# Matching a prescribed minimum direct gap within crystals of three elements

Which of 12 crystals of three elements has a minimum direct gap of 0.97 eV, to within 0.10 eV? The minimum direct gap is obtained candidate by candidate from LDA calculations in SIESTA.

From earlier calculations, the candidates have the following values of mean nearest-neighbour distance.

```
candidate         mean nearest-neighbour distance (Å)
ZnBeS2 (P-6m2)                                 2.1803
MgCdF4 (Cmmm)                                  2.0175
TaAgO3 (R-3c)                                  2.0453
B2SbAs (P-4m2)                                 2.1395
MgZn3O4 (P4/mmm)                               2.0915
Sc2AlN3 (Immm)                                 2.1129
SrCaO2 (Pnma)                                  2.3143
Al4InSb5 (Cm)                                  2.6638
Cd2TeSe (P3m1)                                 2.6664
CdHgS2 (P-4m2)                                 2.5136
HfTi3O8 (C2/m)                                 1.9444
InSbS3 (R3m)                                   2.6346
```

For crystals of three elements, previous results show a smaller minimum direct gap in most cases where the mean nearest-neighbour distance is larger. This relation directs the search.

The first candidate is HfTi3O8, with a minimum direct gap of 1.93 eV. Since the result is too high, B2SbAs is chosen next for its larger mean nearest-neighbour distance (2.1395 Å). Its calculation yields 1.03 eV. This crystal is therefore the one sought, and the search ends.